## Control of density in Ta3AlC2 (P6_3/mmc) by biaxial strain in the (0001) plane

The aim is to find the biaxial strain in the (0001) plane at which Ta3AlC2 (P6_3/mmc) has a density of 12.12 g/cm³, within 0.03 g/cm³. The density is calculated with PBE in GPAW. The available settings are limited to -2, -1, 0, +1 and +2 %.

The first run, at +2 %, gives 11.99 g/cm³.

The value so far is too low. Since stretching a crystal usually lowers its density, the next setting is 0 %, which gives 12.28 g/cm³.

A straight line through the last two runs reaches the target at about +1.1 %. The nearest available setting is +1 %, which gives 12.13 g/cm³.

With this result inside the tolerance, the search is complete after three runs.